**Matching a set volume per atom within a group of crystals of two elements**

Goal: a volume per atom of 16.988 Å³ ± 0.200 Å³ among 10 crystals of two elements. Candidates are calculated one by one (EAM, LAMMPS). The mean atomic mass, already known, is listed for each candidate:

```
candidate	mean atomic mass (u)
PdPt (Fd-3m)	150.75
AuMo3 (Fm-3m)	121.21
Co3Cu (I4/mmm)	60.09
Au4W (I4/m)	194.34
W2Mo (Cmmm)	154.54
CoPd5 (C2/m)	98.51
Al2Cu (P-3m1)	39.17
Ni2Pd (I4/mmm)	74.60
AgMo3 (Fm-3m)	98.93
ZrNi3 (Cu3Au type)	66.83
```

The choice is guided by earlier results for crystals of two elements: a higher mean atomic mass mostly means a larger volume per atom. ZrNi3 comes first and yields 12.818 Å³. Below the target, so a higher mean atomic mass is needed: Au4W, at 194.34 u, gives 17.369 Å³. To come down, the search turns to a lower mean atomic mass: W2Mo (mean atomic mass 154.54 u) yields 15.878 Å³. After three runs, the search ends without a match for 16.988 Å³. By the results and the guiding rule, the mean atomic mass should fall between 154.54 u and 194.34 u. No untried candidate has a mean atomic mass there. The nearest result was that of Au4W, at 17.369 Å³.